At what biaxial strain in its plane does the maximum zone-centre phonon frequency without LO shift of GaInSe2 (single layer) come to 242.26 cm⁻¹? A result within 0.90 cm⁻¹ is accepted, and each run is made with MACE-MPA-0 in MACE. The settings at which a calculation may be performed are restricted to 0, +1, +2 and +4 %.

The first run, at 0 %, gives 249.25 cm⁻¹. The value from the first run, made at a limiting setting, is too high. The search is thus confined to one side, and +2 % is tried next, giving 240.64 cm⁻¹. The results at 0 % and +2 % bracket the target. A run is therefore made at +1 %, between the two, and 245.02 cm⁻¹ is found. The search is ended without success. Although 242.26 cm⁻¹ is bracketed by the results for +1 % and +2 %, both lie outside the tolerance. The best available setting is +2 %, with 240.64 cm⁻¹, while interpolation suggests that the target would be reached at about +1.6 %.